The question was at which strain along [110] under uniaxial stress the density of BaIF (P4/nmm) would reach 5.096 g/cm³, within 0.007 g/cm³, and we answered it with PBE calculations in the unnamed plane-wave code. Only the settings -2.25, -1.5, -0.75 and 0 % are admissible for the calculations.

We started at 0 % and got 5.162 g/cm³.

That first run, at the outermost setting, gave a value that was too high. Nothing lay past it, so we went the other way to −1.5 %, and the result was 5.094 g/cm³. That landed within the tolerance, which ended the search.